In this example we wanted to know at which biaxial strain in the (0001) plane the strain normal to the plane of BN (wurtzite) reached −0.173 %, within 0.040 %. We answered this with PBEsol calculations in VASP. We restricted ourselves to -3, -1.5, +1.5 and +3 %, because no calculations could be carried out at any other setting.

The first run, at −3 %, gave 0.362 %. We were too high at this stage. Since a crystal that is stretched in a plane usually gets thinner across it, we moved to −1.5 %, on the side that should correct this. That run gave 0.180 %.

Using a linear estimate from the last two runs, we expected the target at about +1.4 %. The run at +1.5 %, the nearest available setting, gave −0.176 %. That was close enough, and the search ended here.

The table below lists all the runs described above, in the order in which they were made.

```
strain (%)  normal strain (%)
−3                      0.362
−1.5                    0.180
1.5                    −0.176
```